### The pressure that brings Cr2Al (I4/mmm) to the wanted lattice parameter a

I search for the pressure that gives Cr2Al (I4/mmm) a lattice parameter a of 2.8924 Å, within 0.0010 Å. The runs use HSE06 in the unnamed code. The available runs cover 0, 2, 4 and 6 GPa, with nothing in between.

Starting at 0 GPa, I get a value of 2.9010 Å. So far the value comes out too high. I choose 4 GPa next because pressure usually shortens the lattice parameters, and it gives 2.8853 Å. From the last two runs, a linear estimate gives about 2.2 GPa. The nearest available setting is 2 GPa, and there I get 2.8930 Å. This lies within the tolerance, so I stop the search.